The task is to find the biaxial strain in the (100) plane at which the in-plane stress of Y2Si2O7 (C2/m) reaches -1.3 GPa, within 0.3 GPa. We answer this with MACE-MPA-0+D3(BJ) calculations in MACE 0.3.16. Calculations are available only at the following settings: -1.6, -0.8, +0.8 and +1.6 %.

We start at -1.6 % and obtain -2.9 GPa. The next run uses -0.8 %. It was chosen because the value so far is too low and because more stretching needs more tensile stress. The result is -1.4 GPa. That is close enough to -1.3 GPa to fall within the tolerance, and the search stops after two runs.